### Screening crystals of four elements by volume per atom

Among 10 crystals of four elements, we look for a volume per atom of 11.33 Å³, with a tolerance of 0.30 Å³. The volume per atom is calculated with PBEsol+U in the unnamed plane-wave code, one crystal after another.

The mean atomic mass is already known for every candidate and is listed below.

| candidate | mean atomic mass (u) |
|---|---|
| Zr2HfTiS8 (P-4m2) | 55 |
| MgTi2GeO6 (R3) | 29 |
| Zr2HfTiO8 (P-4m2) | 45 |
| BaCaZr2O6 (Fm-3m) | 46 |
| Ca2CrWO8 (I-4m2) | 37 |
| TiSnPb2O6 (Fm-3m) | 68 |
| MgGeSn2O6 (R3) | 43 |
| GdAgHgPt (F-43m) | 165 |
| Sr2ZrGeO6 (Fm-3m) | 44 |
| BaCaHf2O6 (Fm-3m) | 63 |

The choice is guided by a trend seen in earlier results for crystals of four elements: a higher mean atomic mass mostly means a larger volume per atom.

1. The first candidate is Zr2HfTiO8, and its volume per atom comes out as 10.72 Å³.
2. Too low, so we pick a higher mean atomic mass. For Zr2HfTiS8, with 55 u, we get 19.44 Å³.
3. A linear estimate from the last two results places the target near a mean atomic mass of 46 u. The closest remaining candidate is BaCaZr2O6, with 46 u. It gives 14.20 Å³.

To sum up the search: to reach 11.33 Å³, the wanted crystal would need a mean atomic mass somewhere between 45 u and 46 u. This follows from the rule we used and from the results we already have. Among the candidates not yet tried, none has a mean atomic mass in that range, so we end the search here. The best we reached was 10.72 Å³, for Zr2HfTiO8.